Search among crystals that contain thallium for a specified formation energy

Among 9 crystals that contain thallium, the one with a formation energy of -1.96 eV/atom, within 0.07 eV/atom, was sought. The formation energy was calculated for one candidate at a time at the PBE+U level with VASP. For each candidate, the mean atomic mass is already known and is given in the table below.

```
candidate,structure,mean atomic mass (u)
Ti3VTl2O9,C2/m,49.8
TlCo2O3,P-1,61.7
EuTl3Si7,R-3c,87.4
MnAlTl2O4,Imma,69.3
VTlAg2F7,Imma,54.9
Zn3CrTlO6,R3m,49.9
Tl2Co2O3,P4_32_12,82.1
GaTlNiF6,P-31c,49.6
Rb2TlFeF6,Fm-3m,54.5
```

The choice of the next candidate was based on earlier results for crystals that contain thallium, according to which a higher mean atomic mass is mostly accompanied by a higher formation energy.

Initially, GaTlNiF6 was calculated, and its formation energy was found to be -2.44 eV/atom. The result lay below the target. Accordingly, a candidate with a higher mean atomic mass was selected, namely VTlAg2F7 (54.9 u), which gave -2.20 eV/atom. According to a linear estimate, the target corresponded to a mean atomic mass of about 60.2 u. The next candidate was TlCo2O3 (61.7 u), which gave -1.10 eV/atom. The search did not yield the wanted crystal. According to the rule followed and the results collected, its mean atomic mass should lie between 54.9 u and 61.7 u. No candidate that remains untried has a mean atomic mass in this interval. The closest result was obtained for VTlAg2F7, for which -2.20 eV/atom was computed.